Which biaxial strain in the (001) plane gives GaIn2SbAs2 (Imm2) the volume per atom we want?

We want to know at which biaxial strain in the (001) plane the volume per atom of GaIn2SbAs2 (Imm2) comes to 29.603 Å³, allowing 0.040 Å³ either way. MACE-MPA-0 calculations in MACE will tell us. Keep in mind that runs exist for -1.5, -0.75, 0, +0.75 and +1.5 % only.

We start at -1.5 % and get 29.441 Å³. The current value is too low. We know that stretching a crystal usually gives it more volume. That points to 0 % as the next setting, and it gives 29.809 Å³.

A linear estimate based on the last two runs points to about -0.84 %. We take the nearest available setting, -0.75 %, which gives 29.628 Å³. With 29.628 Å³ at -0.75 %, the target of 29.603 Å³ is met after three runs.